Using PET-OMat-S in UPET, we calculate the shear modulus of 11 crystals of space group P-3m1 that contain silver one by one until a value of 46 GPa, within 1 GPa, is found. The table below lists the volume per atom of each candidate, as known from earlier calculations.

| candidate | volume per atom (Å³) |
|---|---|
| Co6AgIr | 12.26 |
| NiAgSb2 | 20.89 |
| CaLi2Ag3 | 20.16 |
| CoAgSn2 | 20.32 |
| NiCu2Ag | 13.13 |
| AlCu2Ag | 14.26 |
| NiAgSn2 | 20.45 |
| CuAgSb2 | 22.16 |
| Ag2Au3Pd4Sn3 | 18.11 |
| CuAgSn2 | 21.76 |
| Cs2CrAgCl6 | 31.30 |

Among crystals of space group P-3m1 that contain silver, a larger volume per atom mostly goes with a lower shear modulus, as earlier results show. This tells us which candidates to try first.

1. The first candidate is AlCu2Ag. Its shear modulus is 34 GPa.
2. We are below the target, so a crystal with a smaller volume per atom comes next. For Co6AgIr, with 12.26 Å³, the value is 64 GPa.
3. From a straight line through the two latest results, the target should be near a volume per atom of 13.46 Å³. The nearest candidate left is NiCu2Ag, at 13.13 Å³, with a result of 46 GPa.

This is close enough to the target of 46 GPa, so this is the crystal we set out to find.